This search covers 15 films with (101) faces. It looks for a work function of 3.732 eV, within 0.050 eV. Each run is an r2SCAN calculation in the unnamed code for a single candidate. The mean nearest-neighbour distance of each candidate is known from earlier calculations. The values are listed below.

```
candidate,crystal structure,film,mean nearest-neighbour distance (Å)
Th4AgAu(101),–,"9 Å, Au at the surface",3.064
V5S4(101),I4/m,5.9 Å,2.294
TiCu(101),P4/nmm,8.3 Å,2.546
CoIrSi4(101),P4/mmm,6.4 Å,2.286
Sc2Sb(101),P4/nmm,7.3 Å,2.853
Hf3Si2(101),–,"8 Å, Hf at the surface",2.599
Nb8Au(101),I4/mmm,9.5 Å,2.721
Nb3V13Pt2(101),–,"11 Å, Nb at the surface",2.531
Mg2TaPt3(101),P4/mmm,11.1 Å,2.694
Th4AlGa(101),–,"9 Å, Ga at the surface",3.037
Th2Ga(101),I4/mcm,9.1 Å,3.050
Ba2LuCu3O6(101),P4/mmm,3.6 Å,1.995
VMo4Si2Ge(101),I4/mcm,4.3 Å,2.485
NiPdSn4(101),P4/mmm,7.3 Å,2.687
W4Mo3(101),I4/mmm,9.3 Å,2.622
```

Earlier results for films with (101) faces show a trend. Those with a larger mean nearest-neighbour distance mostly have a smaller work function. This guides the choice of candidates.

The search starts with Th4AgAu(101). The calculated work function is 3.250 eV. The last result is too low. A crystal with a smaller mean nearest-neighbour distance is next. This is Sc2Sb(101), with a mean nearest-neighbour distance of 2.853 Å. It gives 2.480 eV. The rule of thumb fails for Sc2Sb(101). Its result lies further from the target. Other factors besides the mean nearest-neighbour distance matter. Since the value is too low, CoIrSi4(101) follows. Its mean nearest-neighbour distance of 2.286 Å is smaller. The calculation gives 5.151 eV. A linear estimate from the last two results gives a mean nearest-neighbour distance of about 2.587 Å. The closest remaining candidate is Hf3Si2(101), with 2.599 Å. Its result is 3.752 eV. This is the crystal looked for. The search concludes.